The aim is to find a crystal among 10 crystals of space group Cm that contain nitrogen whose band gap is 3.27 eV, accurate to 0.10 eV. Candidates are run one at a time with PBEsol in VASP.

Earlier calculations give the following volumes per atom for the candidates.

| candidate | volume per atom (Å³) |
|---|---|
| ScGa7N8 | 11.7 |
| GaAlN2 | 10.9 |
| Ga3InN4 | 12.3 |
| ScAl3N4 | 11.3 |
| Al5Ga3N8 | 10.8 |
| Al3In5N8 | 13.4 |
| ScAl7N8 | 10.9 |
| Sc3Al5N8 | 11.7 |
| Al3Ga5N8 | 11.0 |
| Ga3AlN4 | 11.1 |

For crystals of space group Cm that contain nitrogen, previous results suggest that the band gap is usually smaller when the volume per atom is larger. This steers the search.

A first calculation, for Ga3InN4, yields a band gap of 0.83 eV.

Since the value is too low, a crystal with a smaller volume per atom comes next. That is Al5Ga3N8, at 10.8 Å³, and it yields 3.21 eV.

That makes this the crystal we were after, and the search is complete.